The aim is to find the biaxial strain in the (001) plane at which AlGaWO6 (P-42_1m) has a minimum direct gap of 2.62 eV, to within 0.01 eV. Calculations were carried out with HSE06 in VASP. The geometries were taken from an earlier relaxation performed with PBE. Calculations are available only at -1, -0.5, 0, +0.5 and +1 %.

At −0.5 %, the initial calculation yields 2.59 eV. As the value falls short of the target and the direction is not yet known, the next run is placed at −1 %. It gives 2.56 eV. From a linear estimate based on the last two runs, about 0.00 % is expected to give the target. The calculation is therefore run at 0 % and returns 2.62 eV. As this lies within the tolerance around the target value, 2.62 eV, the search stops here after three runs.